# Finding the pressure at which Mo (bcc) reaches a given change in volume per atom

The problem is to find the pressure at which the change in volume per atom of Mo (bcc) reaches -2.9 %, within 0.1 %. Calculations with spline MEAM in LAMMPS 22 Jul 2025 are used to answer it. Calculations are available only at the following settings: 2.5, 5, 7.5 and 10 GPa.

The first run, at 2.5 GPa, gives -1.0 %.

The first run was made at the extreme setting, and the value obtained is too high. Only settings on one side remain, so 5 GPa is taken next. It gives -2.0 %.

From a linear estimate based on the last two runs, the target should be reached at about 7.2 GPa. The run at 7.5 GPa, the nearest possible setting, gives -2.8 %.

This lies within the tolerance of the target, and the search ends here after three runs.

The runs described above are collected in the following table, in the order in which they were carried out.

| pressure (GPa) | change in volume (%) |
|---|---|
| 2.5 | -1.0 |
| 5 | -2.0 |
| 7.5 | -2.8 |